Screening of crystals that contain oxygen for a specified density

The question is which of 13 crystals that contain oxygen has a density of 6.849 g/cm³, within 0.100 g/cm³. The density is calculated with PBEsol in VASP, one candidate at a time. For all candidates, the mean atomic mass is known beforehand, as shown below.

```
candidate           mean atomic mass (u)
Zn2AgBiO4 (Pmc2_1)                 63.95
Zr2HfNbO8 (P2/m)                   48.49
SrTaNO2 (Ama2)                     62.91
Na2PClO8 (P3)                      20.03
CaTi2SnO6 (Pmm2)                   35.05
MoSeO (P2_13)                      63.64
NiAuO2 (P-4m2)                     71.92
MgIn2O4 (I4/mmm)                   45.42
Zn5CuO6 (P3m1)                     40.54
NiCuSn2O6 (R3)                     45.57
Li3AuH4O4 (Cm)                     23.82
TiWO4 (P-42_1m)                    49.28
InGaZnO4 (R3m)                     44.85
```

Among crystals that contain oxygen, a higher mean atomic mass has in earlier results mostly gone with a higher density, which served as a guide in choosing the next candidate.

1. A calculation for CaTi2SnO6, the first candidate, yields 4.514 g/cm³.
2. This is too low, so a crystal with a higher mean atomic mass is taken next: TiWO4, with a mean atomic mass of 49.28 u. It gives 7.560 g/cm³.
3. A straight line through the last two results puts the target at a mean atomic mass of about 45.96 u. Of the remaining candidates, NiCuSn2O6 comes closest with 45.57 u, and it gives 6.787 g/cm³.

Its result meets the target of 6.849 g/cm³ within the tolerance, which identifies it as the crystal sought.